### Locating the pressure at which AlBSbP (P3m1) attains a given minimum direct gap

We seek the pressure at which the minimum direct gap of AlBSbP (P3m1) equals 1.433 eV to within 0.020 eV. The calculations use PBEsol+D3(BJ) as implemented in Quantum ESPRESSO 7.5. All structures used here were relaxed beforehand with PBEsol. Runs are limited to 0, 3, 6, 9 and 12 GPa, and no intermediate settings are available.

The first run, at 0 GPa, gives 1.120 eV.
A value that is too low at the outermost setting leaves only one direction for the search. The next run therefore used 6 GPa, and the value obtained was 1.299 eV.
Since the last step moved toward the target but fell short, the next setting is 9 GPa, further along. The result is 1.371 eV.
A straight line through the last two runs reaches the target at about 11.6 GPa. The nearest available setting is 12 GPa, which gives 1.433 eV.
With this, the target of 1.433 eV is met within the tolerance, and the search stops here.